# Which of the films with (110) faces has the ionisation energy we want?

Here we have 12 films with (110) faces, and we look for one with an ionisation energy of 5.59 eV, within 0.04 eV. The ionisation energy is calculated for one candidate at a time with LDA in PySCF. Keep in mind that the structures were first relaxed with PBEsol, and only then were the values calculated with another method.

Before we start, it helps to look at the band gap of each candidate. These values come from earlier calculations:

\begin{tabular}{lrrr}
\hline
candidate & crystal structure & film & band gap (eV) \\
\hline
InAs(110) & zinc blende & 6.4 Å & 0.356 \\
Cd2SeS(110) & – & 8 Å, S at the surface & 0.270 \\
PbTe(110) & rock salt & 11.4 Å & 0.184 \\
GaP(110) & zinc blende & 7.7 Å & 1.092 \\
CsI(110) & rock salt & 5.4 Å & 3.778 \\
Pb2TeS(110) & P4/mmm & 6.3 Å & 0.738 \\
HgSe(110) & – & 9 Å, Se at the surface & 0.551 \\
Hg2SeS(110) & – & 9 Å, S at the surface & 0.565 \\
SnSe(110) & rock salt & 4.2 Å & 1.067 \\
Hg2TeSe(110) & – & 9 Å, Te at the surface & 0.486 \\
CsCl(110) & CsCl type & 8.6 Å & 4.227 \\
CdSe(110) & zinc blende & 4.3 Å & 1.909 \\
\hline
\end{tabular}

Earlier results for films with (110) faces show that those with a larger band gap mostly have a higher ionisation energy. We use this to guide our choice.

Our first candidate, SnSe(110), gives 5.02 eV.

Too low. So we look for a larger band gap and choose CsI(110), at 3.778 eV. Its result is 5.60 eV.

We have found our crystal, so the search is finished.